Our aim was to find a candidate among 9 crystals that contain carbon with a minimum direct gap within 0.100 eV of 0.572 eV. The calculations were done one crystal at a time in GPAW with PBEsol.

Here is the mean atomic mass of each candidate, which is known before the search starts.

| candidate | mean atomic mass (u) |
|---|---|
| AlInTeC (R3m) | 70 |
| VAlC2 (R3m) | 25 |
| Si3CO8 (C2/m) | 19 |
| SrHfCO (P3m1) | 74 |
| Cs4CuRhC4 (P-3m1) | 75 |
| TiSnC2 (P-4m2) | 48 |
| SiCO4 (Cc) | 17 |
| NaCSN (R3m) | 20 |
| CdSe3C (R-3c) | 72 |

Previous results for crystals that contain carbon suggest that the mean atomic mass and the minimum direct gap tend to move in opposite directions: a higher mean atomic mass mostly means a smaller minimum direct gap. We let this guide our choice.

For VAlC2, our first candidate, we get a minimum direct gap of 1.449 eV. The result is too high. TiSnC2, with a mean atomic mass of 48 u, is a candidate with a higher mean atomic mass, and it gives 1.447 eV. The value is above the target, so we picked AlInTeC, which has a higher mean atomic mass (70 u). Its result is 0.533 eV. This matches 0.572 eV within the tolerance, so the search is over.